**Biaxial strain in its plane needed for a given minimum direct gap in W2Se3S (single layer)**

The question here is at which biaxial strain in its plane the minimum direct gap of W2Se3S (single layer) reaches 1.931 eV, within 0.020 eV. It is answered with GFN1-xTB calculations in tblite. Calculations for this entry are available only at 0, +0.5, +1 and +2 %.

A first calculation at 0 % returns 2.080 eV. Too high at the extreme setting, so the next run moves inward. At +0.5 % the result is 2.000 eV.

Taking a straight line through the previous two runs, the target falls at about +0.93 %, and the closest setting that can be used, +1 %, produces 1.923 eV. This meets the target of 1.931 eV within the tolerance, and the search is complete.